In this example we wanted to know at which strain along [010] under uniaxial stress the volume per atom of Mg3FeSi2O8 (Pmc2_1) reached 11.003 Å³, within 0.005 Å³. We answered this with SevenNet-0 calculations in SevenNet. We could only run calculations at 0, +0.75, +1.5 and +2.25 %, so we limited the search to these settings.

At 0 %, the first calculation gave 10.894 Å³. At this point the value was too low. We knew that stretching a crystal usually gives it more volume, so we chose +0.75 % as the next setting, on the side that this pointed to. It gave 10.929 Å³. A straight line through the last two runs reached the target at about +2.34 %. The nearest setting available was +2.25 %, which gave 11.001 Å³. That result fell within the tolerance of the target, and we ended the search after three runs.